Among 12 crystals of space group P-3m1, I searched for one with an elastic constant C44 of 205 GPa, to within 6 GPa, calculating candidates one by one with PET-OMat-S in UPET 0.3.1. The mean nearest-neighbour distance of each candidate is known from earlier calculations:

| candidate | mean nearest-neighbour distance (Å) |
|---|---|
| BaCd2As2 | 2.90 |
| TiNb3Al2Cu6 | 2.63 |
| FeCoNi2 | 2.49 |
| Co2NiPt3 | 2.58 |
| TiNb2CN2 | 2.17 |
| Ti3Al2Mo | 2.70 |
| Al6Co2Ni | 2.44 |
| AlWN2 | 2.07 |
| In4NiCu7 | 2.64 |
| Ru2W | 2.62 |
| BaPb2S3 | 3.06 |
| Co2NiGe6 | 2.44 |

The choice is guided by earlier results for crystals of space group P-3m1, where a larger mean nearest-neighbour distance has mostly come with a lower elastic constant C44.

I start with BaPb2S3, which gives 37 GPa.

The value falls short, so the next candidate is TiNb2CN2, with the smaller mean nearest-neighbour distance of 2.17 Å. I get 157 GPa.

To bring the value up I go to a smaller mean nearest-neighbour distance: AlWN2 at 2.07 Å gives 202 GPa.

This is the crystal I was looking for.